**Adjusting biaxial strain in the (001) plane to reach a target strain normal to the plane for MgZnO2 (Cmmm)**

At which biaxial strain in the (001) plane does the strain normal to the plane of MgZnO2 (Cmmm) come to −1.38 % within 0.10 %? This was determined from a series of PBE calculations performed with the unnamed code. Runs are available at -1.6, -0.8, +0.8 and +1.6 % and at no other settings.

We began at −1.6 %, which yields 1.53 %. Because a crystal that is stretched in a plane usually gets thinner across it, a result that is too high points towards +0.8 %. The calculation at that setting gives −0.72 %. A straight line through the last two runs reaches the target at about +1.50 %. The nearest available setting is +1.6 %, which gives −1.40 %. This meets the target within the tolerance, and the search is therefore complete.

For completeness, the calculations are collected in the following table in chronological order.

```
strain (%),normal strain (%)
-1.6,1.53
0.8,-0.72
1.6,-1.40
```